## Crystals that contain cobalt screened by maximum atomic spin moment

With r2SCAN in the unnamed plane-wave code, 11 crystals that contain cobalt are calculated one at a time until a maximum atomic spin moment within 0.070 μB of 2.215 μB is found.

The candidates and their density of states near the Fermi level, as obtained in earlier calculations, are set out below.

| candidate | structure | DOS within 0.2 eV of the Fermi level (states/eV per atom) |
|---|---|---|
| CrGaCo2 | Heusler | 0.61 |
| Al4CoNi3 | P4/mmm | 0.35 |
| TiCo6AgC2 | P4/mmm | 0.45 |
| CaCoNiSn2 | I-4m2 | 0.50 |
| Fe2Co3Ni3 | Fmmm | 0.65 |
| Al2CoPt | Heusler | 0.19 |
| Al2CoNi | P4/mmm | 0.52 |
| V2Co4Si3Ge | Amm2 | 0.74 |
| CoPt | P4/mmm | 0.76 |
| FeCoB2 | Pmn2_1 | 0.44 |
| Fe4CoNi3 | R3m | 0.86 |

Earlier work on crystals that contain cobalt shows that a higher density of states near the Fermi level is mostly found together with a larger maximum atomic spin moment, and this is used to direct the search.

The first candidate is CrGaCo2, and its maximum atomic spin moment comes out at 1.654 μB. This is too low, so a crystal with a higher density of states near the Fermi level is taken next: CoPt, with 0.76 states/eV per atom. It gives 2.202 μB. The crystal sought has thus been found, and the search is complete.